# A crystal with a chosen change in volume per atom among silicon-doped crystals that contain nitrogen

Using PET-OMAD-S in UPET, the change in volume per atom was calculated for one candidate at a time, to find which of 11 silicon-doped crystals that contain nitrogen reaches −1.30 %, within 0.20 %. For reference, here is the distance to the site's neighbours of every candidate, taken from previous calculations.

```
candidate  crystal structure                                                                defect  mean distance to neighbours (Å)
B4PN3                   Pmm2                                            Si-doped, cell of 32 atoms                            1.915
GaN              zinc blende                                            Si-doped, cell of 32 atoms                            1.787
HfNbCN                   R3m  Si-doped, +1.5% biaxial strain in the (0001) plane, cell of 28 atoms                            2.441
Sc5InN6                 C2/m                                            Si-doped, cell of 24 atoms                            2.457
In8As5N3               I-4m2                                            Si-doped, cell of 32 atoms                            2.564
AlGa2N3                   R3                                            Si-doped, cell of 48 atoms                            1.790
ZrTiCN                   R3m                                            Si-doped, cell of 28 atoms                            2.416
Ga2InN3                I-4m2     Si-doped, +2% biaxial strain in the (001) plane, cell of 30 atoms                            1.800
GaAlN2                  P3m1                                            Si-doped, cell of 36 atoms                            1.782
Al2PN                    R3m                                            Si-doped, cell of 28 atoms                            2.357
AlGa4P2N3                R3m                                            Si-doped, cell of 30 atoms                            2.353
```

The choice is guided by earlier results for silicon-doped crystals that contain nitrogen. In these, crystals with a larger distance to the site's neighbours mostly also have a larger change in volume per atom.

Starting with Si-doped Sc5InN6, the calculated change in volume per atom is 6.27 %. The result lies above the target. We therefore moved to a smaller distance to the site's neighbours and tried Si-doped GaAlN2 (1.782 Å), which gives −1.22 %. That matches the target of −1.30 %, and the search ends with this crystal.